Question: which biaxial strain in the (0001) plane gives BePdF6 (R-3) a mean nearest-neighbour distance of 1.7862 Å, to within 0.0004 Å? Runs with VASP 6.6.1 at the PBE level settle it. We can run at -3.6, -2.4, -1.2 and 0 % and at no other setting.

At 0 %, the starting value is 1.7915 Å. Because stretching a crystal usually moves its atoms apart, a result that is too high points to -1.2 %. That run gives 1.7887 Å. A straight line through the last two runs reaches the target near -2.3 %. The nearest available setting, -2.4 %, gives 1.7860 Å. That matches 1.7862 Å within tolerance, so the search stops here, after three runs.